### Finding the share of P replaced by Te that gives Al2GaAs2P (Cm) the wanted maximum gap near the Fermi level

Here's a search for the share of P replaced by Te at which Al2GaAs2P (Cm) has a maximum gap near the Fermi level of 1.732 eV (tolerance 0.007 eV). All runs are r2SCAN+D3(BJ)-ATM, done in the unnamed plane-wave code. Runs are limited to 0, 11.11, 16.67 and 25 %, and no other settings are available.

The first run, at 0 %, gives 1.747 eV. Since the first run used an extreme setting and its value was too high, the search can only move one way from there. The next run, with 11.11 %, gave 1.746 eV.

That moved the right way but not far enough, so the next run is further on, at 25 %. It gives 1.589 eV. The target lies between the results at 11.11 % and 25 %, so the next run is at 16.67 %, in between. It gives 1.729 eV. This one is inside the tolerance, which ends the search.